To find the biaxial strain in the (001) plane at which Cu3Au (Cu3Au type) has an in-plane stress of 2.3 GPa (within 0.3 GPa), I ran EAM calculations in LAMMPS. Runs are restricted to the following settings: -1.6, -0.8, +0.8 and +1.6 %.

A first calculation at -1.6 % returns -3.0 GPa. So far the value is too low. The next setting follows from the fact that more stretching needs more tensile stress, which points to -0.8 %. Its result is -1.4 GPa. A linear estimate from the last two points puts the target near +1.05 %. The closest setting that can be run is +0.8 %, and it gives 1.2 GPa. A straight line through the last two runs reaches the target at about +1.48 %. The nearest available setting is +1.6 %, which gives 2.1 GPa. The value is acceptably close to 2.3 GPa, so no further runs are needed.

All runs mentioned so far are collected below in the order they were run.

| strain (%) | in-plane stress (GPa) |
|---|---|
| -1.6 | -3.0 |
| -0.8 | -1.4 |
| 0.8 | 1.2 |
| 1.6 | 2.1 |